# The lattice parameter c of ZrTi2NbSi4 (Pm) as a function of share of Si replaced by Ge

At which share of Si replaced by Ge does the lattice parameter c of ZrTi2NbSi4 (Pm) reach 6.7476 Å, within 0.0070 Å? We answered this with calculations using PET-OMat-S in UPET 0.3.1. Calculations are available only at 0, 6.25, 12.5 and 25 %, so the answer is limited to these settings.

We started at 0 %, which gives 6.7022 Å.
With the first run at an extreme setting giving too low a value, there was only one way to go, and 6.25 % was run next, giving 6.7148 Å.
From a straight line through the two latest points, the target should lie at about 22.5 %. The closest setting, 25 %, gives 6.7615 Å.
Between 6.25 % and 25 % the value passes the target, so 12.5 % is chosen next. The result is 6.7265 Å.
None of the available settings gives a result within the tolerance of the target. The target, 6.7476 Å, sits between the results at the adjacent settings 12.5 % and 25 %. The closer one is 25 %, at 6.7615 Å, and linear interpolation places the target at roughly 20.0 %.